Tuning the minimum direct gap of AlBAs2 (R3m) by biaxial strain in the (0001) plane

At which biaxial strain in the (0001) plane does the minimum direct gap of AlBAs2 (R3m) reach 0.615 eV, within 0.009 eV? PBEsol calculations in ABINIT answer this. Calculations are available only at -0.8, 0, +0.8 and +1.6 %.

At 0 %, the starting point, the result is 0.553 eV.

The value is below the target. With one point the direction is unknown, so the next run is at -0.8 %, giving 0.610 eV. This satisfies the tolerance. No more settings are tried.